### Tuning the band gap of GaS (single layer) through the biaxial strain in its plane

Here is our question. At which biaxial strain in its plane does the band gap of GaS (single layer) reach 1.638 eV, within 0.040 eV? We answer it with PW91+SOC calculations in FLEUR. All structures had been relaxed in advance. That relaxation used PBE, a different method. Keep in mind that only a few settings are available. They are -1.2, 0, +1.2 and +2.4 %.

Let us start with -1.2 %. The result is 2.499 eV.

The first run sat at one end of the range of settings, and its result came out too high. That leaves settings on one side only. The next run, at 0 %, gives 2.206 eV.

A linear estimate from the last two runs points to about +2.3 %. We cannot use that exact value. The closest setting is +2.4 %, and it gives 1.658 eV.

The result is close enough to the target of 1.638 eV. We can stop the search now.